Calculations with SevenNet-0 in SevenNet are used to identify which of 8 crystals of space group Pm-3m reaches a longitudinal speed of sound of 5.48 km/s, within 0.20 km/s. The candidates are treated one at a time.

Each candidate's mean nearest-neighbour distance is known from earlier work of this kind and is shown in the following table.

| candidate | mean nearest-neighbour distance (Å) |
|---|---|
| Ti3VC4 | 2.147 |
| Ca3GeN | 2.616 |
| Zr3HfN4 | 2.299 |
| TaNb3C4 | 2.250 |
| Nb3VC4 | 2.221 |
| SrSn3Te4 | 3.279 |
| Sc3AlN4 | 2.211 |
| Ca3GeO | 2.566 |

Previous results for crystals of space group Pm-3m reveal that the mean nearest-neighbour distance and the longitudinal speed of sound tend to move in opposite directions, those with a larger mean nearest-neighbour distance mostly having a lower longitudinal speed of sound. This helps to narrow the search.

The first calculation, for Zr3HfN4, yields 6.80 km/s. Too high, then. Moving to a larger mean nearest-neighbour distance leads to Ca3GeO (2.566 Å), for which the calculation returns 5.60 km/s. The result identifies this crystal as the one sought, which concludes the search.